Tuning the minimum direct gap of CsCdCl3 (cubic perovskite) by biaxial strain in the (001) plane

To pin down the biaxial strain in the (001) plane at which CsCdCl3 (cubic perovskite) had a minimum direct gap of 4.38 eV, within 0.01 eV, a series of PBE0@PBE runs was made in GPAW. The atomic positions and cells came from an earlier relaxation with PBEsol. Only a fixed set of settings was available for the simulations: 0, +1, +2 and +3 %.

The initial run was made at 0 % and gave 4.50 eV.

The first run had used the setting at one end of the range, and its value came out too high. That left only settings on one side, so the next run used +1 %, which gave 4.44 eV.

Fitting a straight line to the last two runs gave an estimate of about +2.0 %. The closest available setting was +2 %, and it yielded 4.38 eV.

With that, the target of 4.38 eV was met, and the search stopped.